Target: a mean nearest-neighbour distance of 2.592 Å within 0.060 Å, among 12 crystals that contain potassium. Each candidate is calculated in turn with r2SCAN in VASP 6.6.1.

Mean atomic mass, already known, for each candidate:

```
candidate            structure  mean atomic mass (u)
K4Ag2AsP                  Amm2                 59.75
KSb2               cubic Laves                 94.21
K4ZnHgCl8                   Pm                 50.43
K3TaNb2B2O12              Amm2                 34.88
KTlAg6Se4                   Cm                100.55
CsKMgSe2                 P-4m2                 70.85
K3NaSe2O6                  P-3                 32.85
KTlI2                    P-3m1                124.32
KGaF4                    I-4m2                 30.80
CsKGe2I6                   R3m                107.87
KMgH3         cubic perovskite                 13.29
K5Br2Cl3                  C2/m                 46.16
```

In earlier results for crystals that contain potassium, mean atomic masses and mean nearest-neighbour distances mostly rise together: a higher mean atomic mass usually means a larger mean nearest-neighbour distance. This guides the choice.

The first candidate, CsKMgSe2, gives 2.998 Å.

Above the target, so a lower mean atomic mass is tried next. K4ZnHgCl8, at 50.43 u, gives 2.602 Å.

This crystal is the one looked for, and the search ends here.